Using PBEsol in VASP, the bulk modulus is calculated for one candidate after another, in order to find which of 10 crystals that contain aluminium reaches 51 GPa within 5 GPa.

The formation energy of each candidate is known from earlier calculations and is listed below.

| candidate | structure | formation energy (eV/atom) |
|---|---|---|
| Al3InAs4 | P-43m | -0.3670 |
| Al5As4P | R3m | -0.4577 |
| Na2AlGaO4 | C2/m | -2.2664 |
| Al4SbAs3 | Pmm2 | -0.3352 |
| Al3NiCuRu | P3m1 | -0.5203 |
| Al5Sb3As2 | I-4m2 | -0.2084 |
| TaAlPb2O6 | Fm-3m | -2.3162 |
| Al4InSb4P | I-4 | -0.1713 |
| AlInCu2O4 | C2/m | -1.6169 |
| Al2GaSb3 | Imm2 | -0.1103 |

The choice is guided by earlier results for crystals that contain aluminium: where the formation energy is higher, the bulk modulus mostly takes a smaller value. Starting with Al5Sb3As2, the calculated bulk modulus is 60 GPa. To lower the result, the search moves to a higher formation energy: Al2GaSb3, with -0.1103 eV/atom, gives 53 GPa. As this agrees with the target value of 51 GPa within the tolerance, this crystal is the one sought.